**Identifying a crystal with the target longitudinal speed of sound among crystals of space group I-4m2 that contain arsenic**

We search 14 crystals of space group I-4m2 that contain arsenic for a longitudinal speed of sound of 4.34 km/s, within 0.08 km/s, with one PET-MAD-S 1.6 calculation in UPET per candidate.

Each candidate's mean atomic mass, already known, is listed in the table.

| candidate | mean atomic mass (u) |
|---|---|
| Al3SbAs2 | 58.8 |
| AlIn2As2N | 70.1 |
| Ga5Sb4As | 91.1 |
| In3SbAs2 | 102.7 |
| AlGa2BiAs2 | 87.5 |
| Al3AsP2 | 36.3 |
| Ga3SbAs2 | 80.1 |
| Ga2InB2As5 | 65.0 |
| Ga2InSb2As | 95.5 |
| Al2GaSb2As | 73.7 |
| AlGa4As5 | 68.0 |
| Al5As4P | 46.6 |
| AlGa2SbAs2 | 73.0 |
| Al3Sb2As | 66.6 |

The choice uses the trend found earlier for crystals of space group I-4m2 that contain arsenic: a higher mean atomic mass mostly comes with a lower longitudinal speed of sound.

We start with AlGa4As5, whose longitudinal speed of sound comes out as 4.88 km/s.

The value exceeds the target, so Al2GaSb2As, with a higher mean atomic mass of 73.7 u, comes next and gives 4.66 km/s.

Linearly, the last two results point to a mean atomic mass of about 82.0 u. Among the remaining candidates, Ga3SbAs2 (80.1 u) is closest. It gives 4.48 km/s.

From the last two results, a straight line suggests a mean atomic mass of about 85.1 u. AlGa2BiAs2, with 87.5 u, is nearest among the rest and gives 4.32 km/s.

It is thus the crystal sought, identified after four runs.